We want the biaxial strain in the (0001) plane at which Mo2Se3S (P3m1) has an in-plane stress of 3.752 GPa, give or take 0.400 GPa, and find it with LDA in GPAW. The runs are restricted to -1.5, -0.75, +0.75 and +1.5 %. No other settings can be used.

Starting at -1.5 %, the result is -3.916 GPa. As more stretching needs more tensile stress, and the result so far is too low, +0.75 % is tried next. It yields 1.855 GPa. A linear estimate from the last two runs gives about +1.49 %. The nearest setting we can use is +1.5 %, and it yields 3.584 GPa. The result lies within the tolerance, which ends the search after three runs.